At which biaxial strain in the (0001) plane does the density of Al2GaAs2P (P3m1) come to 3.69 g/cm³, within 0.01 g/cm³? We answered this with rSCAN calculations in GPAW 26.7.0. Only 0, +0.75, +1.5 and +2.25 % are available as settings for the runs.

Starting at 0 %, we obtain 3.82 g/cm³. It is known that stretching a crystal usually lowers its density. The result so far was too high, so the next setting was +1.5 %. This gave 3.73 g/cm³.

A straight line through the last two runs points to about +2.17 %. The run at +2.25 %, the nearest setting, gives 3.69 g/cm³. This lies within the tolerance, which ends the search after three runs.

The table below lists all runs in the order in which they were made.

```
strain (%)  density (g/cm³)
0                      3.82
1.5                    3.73
2.25                   3.69
```